To find the biaxial strain in its plane for which the film height of ZrSnSe4 (single layer) equals 3.169 Å within 0.006 Å, we run a series of PBEsol calculations in GPAW. Runs can be carried out at -1.6, -0.8, 0, +0.8 and +1.6 % but not in between or beyond these settings.

At -0.8 %, the starting point, the result is 3.223 Å. Since the result is too high and the direction is not yet known, a second run at 0 % is needed. It yields 3.195 Å. From a linear estimate based on the last two runs, the target lies at about +0.74 %. Running at +0.8 %, the nearest available setting, yields 3.167 Å. This is close enough to the target of 3.169 Å, within the tolerance, and the search ends after three runs.